Using PBEsol in VASP, calculate the effective electron mass of 11 crystals of space group Fm-3m that contain bromine one by one until one comes to 0.256 mₑ within 0.010 mₑ.

Earlier calculations already give the band gap of every candidate. Listed below.

| candidate | band gap (eV) |
|---|---|
| Cs2AgAsBr6 | 0.562 |
| KBa2BrO6 | 1.563 |
| Na3YBr6 | 3.086 |
| Tl2SnBr6 | 0.871 |
| Rb2SnBr6 | 1.117 |
| Cs2NaYBr6 | 4.167 |
| Cs2AgBiBr6 | 1.097 |
| K3LaBr6 | 3.766 |
| Cs3YBr6 | 4.070 |
| K2PtBr6 | 0.968 |
| Cs2CdPbBr6 | 1.661 |

Within crystals of space group Fm-3m that contain bromine, earlier results suggest that a larger band gap mostly means a larger effective electron mass. Candidates picked with that in mind.

Run 1: Na3YBr6, with an effective electron mass of 0.406 mₑ.

That is above the target. Moved to a smaller band gap with Cs2CdPbBr6, at 1.661 eV. Result: 0.261 mₑ.

Match found: this is the crystal that was looked for. Search closed.